## Which pressure puts the lattice parameter b of Ti4CN3 (Pmmm) where I want it

I want to find the pressure at which the lattice parameter b of Ti4CN3 (Pmmm) reaches 4.1967 Å, within 0.0030 Å, using GFN1-xTB calculations in tblite 0.8.0. For this, I am restricted to runs at 0, 3, 6, 9 and 12 GPa.

The first run, at 0 GPa, gives 4.2118 Å. So far the result is too high. I know that pressure usually shortens the lattice parameters, so the next setting to try was 6 GPa. It gave 4.1798 Å. By a straight line through the last two results, the target lies at about 2.8 GPa. I ran the nearest setting, 3 GPa, and got 4.1955 Å. This is within tolerance, so the search ends after three runs.